The strain normal to the plane of LiNbO3 (R3c) should come to 1.408 %, give or take 0.200 %. We vary the biaxial strain in the (11-20) plane and compute the strain normal to the plane with PBEsol in VASP 6.6.1. Calculations exist for -3, -1.5, +1.5 and +3 % and for no other settings.

A first calculation at -1.5 % returns 1.002 %. Because a crystal that is stretched in a plane usually gets thinner across it, a result that is too low calls for a move toward -3 %. That run gives 2.012 %. No setting meets the target. -3 % and -1.5 % are neighbours, and the target of 1.408 % lies between their results. Neither is within the tolerance. The closest is -1.5 %, with 1.002 %. A straight line between the two reaches 1.408 % at about -2.1 %.